Screening of crystals that contain silicon for a set transverse speed of sound

Here, 14 crystals that contain silicon are candidates, and the task is to find one whose transverse speed of sound is 4.301 km/s, within 0.100 km/s. Transverse speed of sound is calculated for each in turn with PET-MAD-S 1.6 in UPET 0.3.1. Known values of mean atomic mass for all candidates are as follows.

```
candidate,structure,mean atomic mass (u)
Hf3Rh3Si2Ge,P-6,108.11
Si11Ge,P3m1,31.80
Zr3HfSi8,P-1,56.40
PdPtSi2,Pmc2_1,89.42
Si4GeSn,Imm2,50.61
CdCu2SiSe4,Aem2,72.93
Si4GeSn,C222,50.61
Ti2NbVSi8,C222,38.69
SiGe8Sn,Cm,72.78
TiIrSi2,P2_1/m,74.06
Si2GeC,P-4m2,35.20
Ti3WSi4,Pmm2,54.97
Zr5SiN6,C2/m,47.35
Si2Sn2Se7S,P1,73.20
```

The choice is guided by earlier results for crystals that contain silicon: those with a higher mean atomic mass mostly have a lower transverse speed of sound.

Starting with CdCu2SiSe4, the transverse speed of sound comes out as 1.904 km/s.

Si11Ge follows, as its mean atomic mass of 31.80 u is lower and the last result was too low. The result is 4.603 km/s.

From a linear estimate through the last two results, the target lies near a mean atomic mass of 36.40 u. The closest remaining candidate is Si2GeC, at 35.20 u, giving 4.348 km/s.

The search is complete, since this crystal's result is within the tolerance.